The question addressed is at which share of Sb replaced by P the lattice parameter a of AlGaSbAs (P3m1) comes to 4.16 Å, within 0.01 Å. It is answered with r2SCAN calculations in VASP. Runs are restricted to 0, 33.3, 66.7 and 100 %.

At 33.3 %, a value of 4.08 Å is obtained in the first run. A second run at 66.7 % is needed, because the first value is too low and one run gives no direction. It yields 4.00 Å. Since the last step was in the wrong direction, 0 % is tried instead. It yields 4.16 Å. With this, 4.16 Å is reached within the tolerance, and no further setting is tried.